We look for the pressure that gives SrGeO3 (cubic perovskite) a mean nearest-neighbour distance of 2.023 Å, within 0.002 Å. Each run is a PBEsol calculation in Quantum ESPRESSO. Runs were possible at a fixed set of settings only. These were 0, 5, 10 and 15 GPa.

The first run is at 5 GPa. It gives 2.040 Å.
It is known that pressure usually brings the atoms closer together. With the value too high, the search turns to 10 GPa. The result there is 2.024 Å.
That is within the tolerance, and the search ends.